Which biaxial strain in the (0001) plane brings the phonon-limited hole mobility at 300 K in the strained plane of Zr2SN2 (P-3m1) to 215.93 cm²/(V s), give or take 3.00 cm²/(V s)? The calculations below, done with PBEsol in Quantum ESPRESSO 7.5, settle it. The mobility also draws on other calculations: HSE06 bands from VASP, and GGA electron–phonon couplings from Quantum ESPRESSO. Settings other than -1.5, 0, +1.5 and +3 % could not be run, so only those values are covered.

The first run, at 0 %, gives 196.28 cm²/(V s). To see which way to go from a value that is too low, a second run at -1.5 % is needed. It gives 217.27 cm²/(V s).

Close enough: the result is within tolerance, and two runs were needed in total. Between the runs, an interpolation puts exactly 215.93 cm²/(V s) at roughly -1.40 %.